### Determination of the biaxial strain in the (001) plane that gives AgSbBr2F2 (P4mm) the required in-plane stress

The biaxial strain in the (001) plane is varied until the in-plane stress of AgSbBr2F2 (P4mm) equals −0.913 GPa to within 0.060 GPa. Each run is a calculation with PBE+D3(BJ) in GPAW 26.7.0. Calculations are available only at the following settings: -1, -0.5, +0.5 and +1 %.

The first run, at +1 %, gives 0.283 GPa.

With the value too high, the relation that more stretching needs more tensile stress determines the side on which to continue. The run at −0.5 % returns −0.401 GPa.

Since the previous step moved toward the target without reaching it, the setting is advanced to −1 %, where the result is −0.906 GPa.

As this lies within the tolerance, the search terminates here.